### What biaxial strain in the (001) plane gives ZrHfTi2O8 (I-4) the mean nearest-neighbour distance we are after

We set out to find which biaxial strain in the (001) plane gives ZrHfTi2O8 (I-4) a mean nearest-neighbour distance of 1.919 Å, within 0.002 Å, by calculating with PBE in GPAW. The calculations can only be run at a fixed set of settings, however: -2.4, -1.2, 0, +1.2 and +2.4 %.

The opening run is made at 0 % and returns 1.908 Å.

At this point the value is too low. It is well established that stretching a crystal usually moves its atoms apart, so +1.2 % is the sensible next step. It gives 1.919 Å.

That lies within the tolerance, and no further runs are needed.